Screening crystals that contain chromium for a wanted volume per atom

Among 12 crystals that contain chromium, the goal is a volume per atom of 18.0 Å³, within 0.2 Å³. Candidates are calculated individually with PBE using VASP. Each candidate's mean atomic mass is known beforehand and shown below.

```
candidate            mean atomic mass (u)
Nb5CrRu10C4 (P4/m)                     79
Hf3Mn2CrSi6 (Immm)                     72
CrWTeO9 (P3m1)                         42
HoMn4Cr2Sn6 (Cmm2)                     92
Cr3FeCo2O8 (R-3m)                      33
CrNiO3 (R3)                            32
MnCr2B (Pnma)                          42
Cr3Fe2NiC (Fd-3m)                      48
Cr6AgGe4 (R-3m)                        65
V5CrRu10B4 (P4/m)                      68
Cr5Ga3Ag (P6_3/mcm)                    64
Cr6IrRuN2 (P4/mmm)                     63
```

To choose the next candidate, it helps that for crystals that contain chromium a higher mean atomic mass has mostly gone with a larger volume per atom in earlier results.

Starting with CrNiO3, the calculated volume per atom is 9.5 Å³. The value is below the target. A crystal with a higher mean atomic mass is needed, so I took Nb5CrRu10C4 (mean atomic mass of 79 u), and it gives 13.2 Å³. This is too low. Going to a higher mean atomic mass leads to HoMn4Cr2Sn6, at 92 u, which gives 17.9 Å³. So HoMn4Cr2Sn6 is the answer, with 17.9 Å³. In total this needed three runs.